This search concerns PbO (P4/nmm). We want its gap between filled and empty levels to come to 0.499 eV, within 0.050 eV, by choosing the share of Pb replaced by Ag. Each setting is calculated with r2SCAN in VASP. The atomic positions and cells had already been relaxed with r2SCAN+D3(BJ). The runs are limited to 0, 6.25, 12.5 and 25 %.

We start at 0 %. The result is 1.529 eV. The first run was made at an extreme setting. Its result was too high. That leaves only the settings on one side. The next choice is 12.5 %, which gives 0.528 eV. This value is close enough to the target. No further runs are needed.